For In2Ag2Au3Sn3 (Pm), runs with r2SCAN in VASP 6.6.1 search for the pressure that brings the density to 10.43 g/cm³, within 0.04 g/cm³. At settings other than 0, 1.5, 3 and 6 GPa, no runs can be done.

With 0 GPa as the starting point, the value is 10.19 g/cm³.

The value so far is too low. Since pressure raises the density, the next run moves to 1.5 GPa, which gives 10.41 g/cm³. This falls within the tolerance, so the search for 10.43 g/cm³ ends with two runs.